Target: a volume per atom of 12.749 Å³ for HfTiO4 (I-4m2), within 0.010 Å³. The biaxial strain in the (001) plane is varied. Runs use PBEsol in VASP 6.6.1. Runs are available only at -1, 0, +1 and +2 %.

At 0 %, the first run gives 12.564 Å³.

Current value: too low. It is known that stretching a crystal usually gives it more volume. That points to +1 %, which gives 12.649 Å³.

A straight line through the two latest runs meets the target at about +2.2 %. At +2 %, the nearest setting, the run gives 12.745 Å³.

The run at +2 % gives 12.745 Å³, which meets the target. Total: three runs.